## Setting the band gap of Al2O3 (R-3c) by biaxial strain in the (0001) plane

The band gap of Al2O3 (R-3c) depends on the biaxial strain in the (0001) plane. Target: 5.820 eV, tolerance 0.020 eV. Each run is a PBE+D3(BJ) calculation in GPAW. Runs are possible at -0.5, 0, +0.5 and +1 % only.

The first run is at 0 %. It gives 5.975 eV. Too high. The direction is not yet known. A probe at +0.5 % gives 5.824 eV. The target was 5.820 eV. This result is within the tolerance, so the search stops.